The task: find the pressure that gives SrTi2GeO6 (P4/mmm) a lattice parameter a of 3.8535 Å, within 0.0020 Å. We calculate with PBEsol in the unnamed plane-wave code. Our data set gives results at 0, 2, 4 and 6 GPa only.

At 4 GPa the calculation gives 3.8410 Å.

Physics points the way here: pressure usually shortens the lattice parameters. With the value too low, we pick 2 GPa. The result is 3.8537 Å. The result is within the tolerance, so no further run is needed.